**Selection of a crystal with a given effective electron mass from crystals that contain indium**

An effective electron mass of 0.170 mₑ, to within 0.010 mₑ, is sought among 12 crystals that contain indium. One candidate at a time is calculated with LDA in SIESTA. Structural relaxation was carried out in advance with PBE+D3(BJ). Earlier calculations have given the band gap for every candidate. These values are collected below.

| candidate | structure | band gap (eV) |
|---|---|---|
| In4TeSeS2 | Cm | 0.337 |
| InBi3Se3S3 | R3m | 0.407 |
| GaInSeS | R3m | 0.567 |
| LiInPCl | R3m | 0.948 |
| Ga2In2Se3S | Cm | 0.417 |
| GaInSe2 | Pm | 0.298 |
| LiInPBr | R3m | 0.727 |
| Ga7InS8 | P3m1 | 1.200 |
| In2SeS | P-6m2 | 0.361 |
| LiInPI | R3m | 0.561 |
| MgIn2SiO6 | P-6m2 | 0.428 |
| AlGaIn2Se3S | P3m1 | 0.494 |

For crystals that contain indium, a larger effective electron mass has mostly been found together with a larger band gap in earlier results, and candidates are chosen on this basis.

A first calculation is made for LiInPBr, giving 0.408 mₑ.

The value exceeds the target. Next, GaInSe2 is chosen for its smaller band gap (0.298 eV), and 0.061 mₑ is obtained.

A straight line through the last two results puts the target at a band gap of about 0.433 eV. Of the candidates left, MgIn2SiO6 comes nearest, at 0.428 eV. It gives 0.191 mₑ.

A straight line through the last two results puts the target at a band gap of about 0.407 eV. Of the remaining candidates, InBi3Se3S3 comes nearest (0.407 eV) and gives 0.171 mₑ.

This crystal is accordingly taken as the one that was looked for, and no further crystals are examined.